### Which of the films that contain manganese has the maximum atomic spin moment I am after

Target: a maximum atomic spin moment of 3.327 μB, within 0.060 μB, among 11 films that contain manganese. Calculations are LDA in SIESTA 5.4.2, one candidate per run.

Earlier calculations give the following densities of states near the Fermi level for the candidates:

| candidate | crystal structure | film | DOS within 0.2 eV of the Fermi level (states/eV per atom) |
|---|---|---|---|
| MnZnS2(110) | P4/mmm | 9.8 Å | 0.434 |
| Mn3P2Te(100) | – | 8 Å, Te at the surface | 0.822 |
| MnNi2Sb(110) | Heusler | 6.2 Å | 0.716 |
| MnAu2(001) | I4/mmm | 4.3 Å | 0.481 |
| MnNiSb(110) | half-Heusler | 6.2 Å | 0.484 |
| MnGa(110) | P4/mmm | 5.6 Å | 0.796 |
| MnFe(110) | CsCl type | 5.9 Å | 1.581 |
| Mn2Fe3Ni5(110) | – | 9 Å, Mn at the surface | 1.020 |
| MnFe2Co3(010) | – | 12 Å, Mn at the surface | 1.210 |
| CaMn2AsP(11-20) | P3m1 | 7.5 Å | 0.567 |
| MnPtSb(110) | half-Heusler | 4.4 Å | 0.625 |

For films that contain manganese, earlier results suggest that when the density of states near the Fermi level is higher, the maximum atomic spin moment is mostly smaller. That guides my next pick.

1. First run: MnZnS2(110), with a maximum atomic spin moment of 3.988 μB.
2. To bring the value down I chose MnGa(110), whose density of states near the Fermi level of 0.796 states/eV per atom is higher. Its result is 2.634 μB.
3. The last two results point, along a straight line, to a density of states near the Fermi level near 0.611 states/eV per atom. I ran MnPtSb(110), whose density of states near the Fermi level is 0.625 states/eV per atom, and got 3.918 μB.
4. The linear estimate from the last two results is a density of states near the Fermi level of about 0.704 states/eV per atom. The closest remaining candidate is MnNi2Sb(110), at 0.716 states/eV per atom, which gives 3.609 μB.

Stopping the search. By the guiding rule and what I have computed, the density of states near the Fermi level of the crystal I am after should sit between 0.716 states/eV per atom and 0.796 states/eV per atom. None of the remaining candidates lies there. Closest so far: MnNi2Sb(110), at 3.609 μB.